Crystals of space group P3m1: selection by minimum optical phonon frequency

The task is to find which of 12 crystals of space group P3m1 has a minimum optical phonon frequency of 89 cm⁻¹, within 4 cm⁻¹. Single-candidate runs with PET-OMat-S in UPET 0.3.1 are used. The bulk modulus of each candidate, known from earlier calculations, is listed below.

```
candidate,bulk modulus (GPa)
GaCuSeS,61.9
Mg6TeSe4S,43.2
Zn8Te3SeS4,53.9
ZrTi3Nb2N6,263.9
HfCrCN,291.9
AlGa2In3P6,66.7
CuAgAuSn,80.0
GaInP2,65.5
LaZnAuSb2,50.1
TaMoN,247.0
GaIn5Sb6,39.2
AlWCN,208.4
```

For crystals of space group P3m1, earlier results indicate that the minimum optical phonon frequency is mostly higher when the bulk modulus is higher. This is used to select candidates.

First, HfCrCN is calculated, giving 193 cm⁻¹. Above target, so the next choice is CuAgAuSn, with a lower bulk modulus of 80.0 GPa. It yields 84 cm⁻¹. This is too low, so a crystal with a higher bulk modulus is next: TaMoN, with a bulk modulus of 247.0 GPa. It gives 81 cm⁻¹. The rule fails for TaMoN, whose result is further from the target. The bulk modulus is not all that counts. Since the result falls short of the target, the search turns to ZrTi3Nb2N6, whose bulk modulus is higher, at 263.9 GPa. Its result is 92 cm⁻¹. This is within the tolerance of the target, so this crystal is the one sought.